### Which of the crystals of four elements meets a target band gap?

The aim is to identify, from 11 crystals of four elements, a crystal whose band gap equals 1.0 eV with a tolerance of 0.1 eV. Candidates are calculated one after another with PBE in SIESTA 5.4.2.

For each candidate, the formation energy is already available from earlier calculations and is reported below.

| candidate | structure | formation energy (eV/atom) |
|---|---|---|
| HfWH2O6 | R-3 | −1.977 |
| Cd2Co3Ni3C2 | P4mm | 0.058 |
| Al3Ga4As4P3 | R3m | −0.456 |
| MoSiH2O6 | R-3 | −1.528 |
| Cs2SrSnCl6 | P4/mmm | −2.091 |
| NaAuBrCl | R3m | −0.860 |
| TiNiWMo | F-43m | −0.056 |
| ScGeSbTe4 | Cmme | −0.379 |
| La2YAlO6 | P3m1 | −3.088 |
| TaNbSb2O10 | Pm | −1.887 |
| Cs3Na3Br2O2 | Fmmm | −1.481 |

In the case of crystals of four elements, earlier work shows that a higher formation energy is largely associated with a smaller band gap, and the search is steered accordingly.

1. ScGeSbTe4 is calculated first and gives 0.0 eV.
2. As this falls short of the target, a crystal with a lower formation energy is chosen next: MoSiH2O6, with −1.528 eV/atom, which gives 1.3 eV.
3. A straight line through the last two results places the target at a formation energy of about −1.263 eV/atom. Of the remaining candidates, Cs3Na3Br2O2 (−1.481 eV/atom) comes closest and gives 1.0 eV.

The result agrees with 1.0 eV within the tolerance, so this crystal is the one sought.